Among 16 crystals of three elements, one with a shear modulus of 16 GPa, within 1 GPa, is sought. Calculations use PET-MAD-S 1.6+D3(BJ) in UPET 0.3.1, one candidate per run. Known volumes per atom of the candidates, from earlier calculations, are as follows.

| candidate | structure | volume per atom (Å³) |
|---|---|---|
| HfSiO4 | F-43m | 22.8 |
| GaInAs2 | P-4m2 | 25.2 |
| Ga3In2P5 | C2 | 21.9 |
| GaAgSe2 | I-42d | 24.4 |
| Ga3Se2S | Cm | 23.4 |
| Ge4SeS7 | P3m1 | 20.0 |
| Ga3InP4 | P-43m | 21.2 |
| GeSnTe4 | I-4 | 35.0 |
| Hg4Se3S | Cm | 26.7 |
| LiBiCl4 | C2/m | 25.5 |
| Al4GaAs5 | Imm2 | 22.6 |
| Mo4Te3S5 | Pm | 20.7 |
| Bi4Sb2Te9 | Cm | 34.3 |
| NaHgSb | P6_3/mmc | 28.6 |
| Ca4CI4 | I4/mmm | 28.8 |
| ZnHgS2 | P-4m2 | 22.3 |

For crystals of three elements, earlier results show that those with a larger volume per atom mostly have a lower shear modulus. The next candidate is chosen on this basis.

1. The search starts with Ga3InP4, which gives 44 GPa.
2. Since the value exceeds the target, Bi4Sb2Te9 is chosen next for its larger volume per atom of 34.3 Å³. Result: 16 GPa.

Result accepted: Bi4Sb2Te9, with 16 GPa. This meets the target of 16 GPa after two runs.